### Finding the biaxial strain in the (001) plane that gives Co3Ni2Si10 (Immm) a wanted strain normal to the plane

The task: find the biaxial strain in the (001) plane at which Co3Ni2Si10 (Immm) has a strain normal to the plane of -1.7 %, to within 0.2 %. Each run is a MACE-MPA-0 calculation in MACE. Keep in mind that runs can be done at -2, -1, +1 and +2 % and nowhere in between.

Start with -2 %: the result is 1.8 %. Because a crystal that is stretched in a plane usually gets thinner across it, a value that is too high points to +1 %. That run gives -0.9 %. A straight line through the last two runs reaches the target at about +1.9 %. The nearest available setting is +2 %, which gives -1.8 %. This is within the tolerance, so the search stops here.